**Finding a target density among crystals of four elements**

Among 9 crystals of four elements, we look for one whose density equals 11.086 g/cm³ within 0.200 g/cm³. GPAW calculates the density at the PBEsol level for one candidate at a time. The table below lists the known mean atomic mass of each candidate.

| candidate | structure | mean atomic mass (u) |
|---|---|---|
| Sr2Cu2SiGe | Pmm2 | 67 |
| Pb4TeSe2S | C2/m | 143 |
| Sr2HfSnO6 | P4/m | 57 |
| Co2Ni2GePb | P3m1 | 86 |
| KNa4AuSb2 | R-3m | 71 |
| ScTaZnPt | P4mm | 122 |
| ZrInFeCo | F-43m | 80 |
| CaNiAgP2 | I-4m2 | 54 |
| AuBiPI | R3m | 141 |

Earlier results for crystals of four elements show that a higher mean atomic mass mostly goes with a higher density. This guides the choice of the next candidate. The first candidate is ScTaZnPt, with a density of 12.075 g/cm³. Above target. Next comes Co2Ni2GePb, with a lower mean atomic mass (86 u), and the result is 10.996 g/cm³. This crystal satisfies the target of 11.086 g/cm³ within the tolerance, and the search closes after two runs.